We look for the pressure that brings the maximum zone-centre phonon frequency without LO shift of ZnCd2S3 (Imm2) to 359 cm⁻¹, allowing a tolerance of 2 cm⁻¹. The calculations use r2SCAN+D4 in the unnamed code. Since calculations could be done at 0, 1.5, 3 and 6 GPa only, the question must be answered among these values.

Starting at 0 GPa, we find 319 cm⁻¹. The first run used a setting at the end of the available range, and its result was too low. Only settings on one side therefore remain, and the next to try is 1.5 GPa, which gives 330 cm⁻¹.

The linear estimate from the last two runs is about 5.5 GPa. The nearest setting we can use is 6 GPa, giving 359 cm⁻¹. This lies within the tolerance, so 359 cm⁻¹ counts as reached after three runs in total.

All of the calculations mentioned so far appear below, listed in the order in which they were run.

| pressure (GPa) | max. phonon at Γ, no LO shift (cm⁻¹) |
|---|---|
| 0 | 319 |
| 1.5 | 330 |
| 6 | 359 |